The biaxial strain in the (0001) plane at which In6Sb5As (P3m1) reaches the wanted mean nearest-neighbour distance

You wanted to know what biaxial strain in the (0001) plane brings the mean nearest-neighbour distance of In6Sb5As (P3m1) to 2.8338 Å, give or take 0.0010 Å. I ran PET-OMat-S calculations in UPET 0.3.1 to find out. Bear in mind that the only settings available for runs are 0, +1, +2 and +3 %.

I started at 0 %, which gave 2.8219 Å. Because stretching a crystal usually moves its atoms apart, a value that is too low tells you which side of the range to search. I therefore went to +1 % and got 2.8332 Å. That falls within the tolerance, so no further runs were needed.